Among 9 crystals of space group C2, a crystal with a band gap of 3.646 eV (tolerance 0.100 eV) is sought. Candidates are calculated one after the other with PBE using CP2K 2026.2. The table below lists the candidates together with their mean nearest-neighbour distance, as obtained in earlier calculations.

| candidate | mean nearest-neighbour distance (Å) |
|---|---|
| Ge2Se3S | 2.3382 |
| Cu3Pd7 | 2.6853 |
| Ge2SnO6 | 1.7954 |
| HfTiSi3Ge | 2.6232 |
| Li4TaSbO6 | 2.0674 |
| MgGa2Se2S2 | 2.3842 |
| Si3SeO8 | 1.6461 |
| CdSnTeSe | 2.8902 |
| ZrSnO4 | 1.9607 |

For crystals of space group C2, a smaller band gap has mostly been found together with a larger mean nearest-neighbour distance in earlier results, and candidates are chosen on this basis.

For Ge2Se3S, the first candidate, a band gap of 1.615 eV is calculated. Since the result is too low, a smaller mean nearest-neighbour distance is required. The candidate Ge2SnO6 (1.7954 Å) gives 2.431 eV. As the value lies below the target, Si3SeO8 is selected, having a smaller mean nearest-neighbour distance of 1.6461 Å. It gives 3.650 eV. This is the crystal that was sought, and the search ends after three runs.